Which of 16 crystals of space group Cm that contain phosphorus has a minimum direct gap of 0.817 eV, within 0.050 eV? We calculate the minimum direct gap one candidate at a time with PBE in ABINIT 10.8.3. Earlier calculations provide the formation energy of each candidate, listed below.

```
candidate   formation energy (eV/atom)
Al5GaSbP5                        -0.49
Al2AsP                           -0.56
Ga4B3P7                          -0.26
Ga2AsP                           -0.38
AlGa2P2N                         -0.44
AlB5P6                           -0.29
GaB5P6                           -0.28
AlGa7As5P3                       -0.39
AlGa6As5P2                       -0.39
InP2N3                           -0.17
Ga7Sb3P4                         -0.26
Al5GaAsP5                        -0.58
Al7InAs3P5                       -0.53
Ga7InAs3P5                       -0.37
Al3GaB2P6                        -0.34
AlGa3As2P2                       -0.43
```

The search relies on earlier results for crystals of space group Cm that contain phosphorus, in which a higher formation energy mostly comes with a smaller minimum direct gap.

For Ga7Sb3P4, the first candidate, we get 0.202 eV.

We are below the target and move to a lower formation energy: AlGa3As2P2, at -0.43 eV/atom, yields 1.035 eV.

To bring the value down, we take Ga2AsP, a crystal with a higher formation energy of -0.38 eV/atom. The result is 0.800 eV.

This crystal meets the criterion, and the search closes.